# What share of N replaced by O gives TaWN2 (P-6m2) the lattice parameter c we are after

The aim here is to find the share of N replaced by O at which TaWN2 (P-6m2) has a lattice parameter c of 6.5692 Å, give or take 0.0400 Å, using calculations with r2SCAN in VASP. The choice is limited, as the calculations can be carried out only at 0, 5.56, 12.5 and 25 %.

A first calculation at 5.56 % comes out at 5.8261 Å. The value falls short of the target. With only one point, the direction is not yet clear, so we try 12.5 % next, which yields 5.8275 Å. The last step went the right way but not far enough, so the next run is at 25 %, further on. It gives 6.5513 Å. That is within the tolerance, so the search stops here.